Using LDA in ABINIT 10.8.3, I search for the share of Zn replaced by Cd that gives ZnSe (zinc blende) a density of 5.87 g/cm³, with a tolerance of 0.02 g/cm³. The available settings are 0, 25, 50, 75 and 100 %. I cannot run the calculation at any other value.

The run at 25 % comes first and gives 5.67 g/cm³. Too low so far. I need a second point to see the direction, and the run at 75 % gives 5.82 g/cm³. A linear estimate from the last two runs puts the target near 92 %, so I run at 100 %, the closest setting available. It gives 5.86 g/cm³. The search is complete after three runs, as the result falls within the tolerance.